The aim here is to find the share of As replaced by P that gives In2BAs3 (Imm2) a density of 5.570 g/cm³, within 0.050 g/cm³. I ran the calculations with PBEsol in the unnamed code. Runs can be done at 0, 16.7, 50, 83.3 and 100 % and at no other setting.

The first run, at 0 %, gave 5.737 g/cm³. Starting from the extreme setting gave a result above the target, so there was only one direction left to go. I moved to 50 %, and the result was 5.222 g/cm³. A straight line through the last two runs reaches the target at about 16 %. The nearest setting available is 16.7 %, and it gave 5.574 g/cm³. Since this lies within the tolerance, no further runs were needed. The search took three runs in total.